### How the share of Be replaced by Mg controls the band gap of BeTe (zinc blende)

For BeTe (zinc blende), where does the band gap hit 2.88 eV, to within 0.04 eV, as we vary the share of Be replaced by Mg? We find out with G0W0@PBE in VASP 6.6.1. The crystal structures were relaxed beforehand with r2SCAN, and these calculations start from those structures. What we have to work with is a fixed set of settings, namely 0, 25, 75 and 100 %.

We start at 100 %, which gives 3.64 eV. The first run lay at the limit of the available settings, and its value is too high. Of the settings left, 25 % is taken next. The result is 2.95 eV. The step was in the right direction but too small. At 0 %, further on, we get 2.77 eV. What we end up with is a target, 2.88 eV, caught between 0 % and 25 %, two adjacent settings whose results both miss it by more than the tolerance. Of the two, 25 % comes closer, giving 2.95 eV, and a linear estimate between them places the target at about 15 %.